The question considered here is at which strain along [0001] under uniaxial stress the transverse strain of GaIn2AsN2 (P3m1) reaches 0.298 %, to within 0.060 %. It is answered by calculations with PET-OMAD-S in UPET 0.3.1. Only the settings -2, -1, +1 and +2 % are accessible to calculation.

A first calculation at −2 % yields 0.643 %. The next run uses −1 % and gives 0.312 %. This setting was chosen because the value so far was too high, and a crystal that is stretched in one direction usually shrinks across it. The deviation from the target is within the tolerance, and the search ends here.